The task here is to find the share of Na replaced by Li at which the longitudinal speed of sound of NaI (rock salt) comes to 2.78 km/s, within 0.02 km/s. We answer it by calculation with PBEsol in VASP. For this question the available settings are 0, 25, 75 and 100 %, and the answer must be drawn from among them.

Starting at 75 %, we find 3.03 km/s. That lies above the target, but from one point we cannot yet tell the direction. A second run at 100 % gives 3.15 km/s. The last two runs, joined by a straight line, point to roughly 23 %. At 25 %, the nearest available setting, the result is 2.85 km/s. A straight line through the last two runs reaches the target at about 7 %. The nearest setting available is 0 %, which gives 2.78 km/s. The result meets the target of 2.78 km/s within the tolerance, which ends the search after four runs.